**Strain along [110] under uniaxial stress and the Fermi velocity of Fe (bcc)**

We seek the strain along [110] under uniaxial stress for which the calculated Fermi velocity of Fe (bcc) equals 4.13 ×10⁵ m/s within 0.01 ×10⁵ m/s. All runs use PBEsol in FLEUR. For this question, the available settings are 0, +0.75, +1.5 and +2.25 % only.

Starting at +2.25 %, the calculation gives 4.08 ×10⁵ m/s.

Since the first run sat at the end of the available range and fell short of the target, the remaining candidates all lie on one side. +0.75 % is taken next and yields 4.13 ×10⁵ m/s.

This agrees with the target of 4.13 ×10⁵ m/s to within the tolerance, which ends the search after two runs.